## The strain along [11-20] under uniaxial stress needed for a given band gap of AlBN2 (P3m1)

At which strain along [11-20] under uniaxial stress does the band gap of AlBN2 (P3m1) reach 3.84 eV, within 0.01 eV? Calculations with PBEsol in GPAW 26.7.0 answer the question. Calculations are available only at -3, -2, -1 and 0 %.

The search begins at 0 %, which gives 4.00 eV. The search began at the end of the range of settings, where the result came out too high. This leaves settings on one side only. With -2 % the calculation gives 3.83 eV.

The result is within the tolerance, and with that the search is complete after two runs. An interpolation between runs places exactly 3.84 eV at about -1.88 %.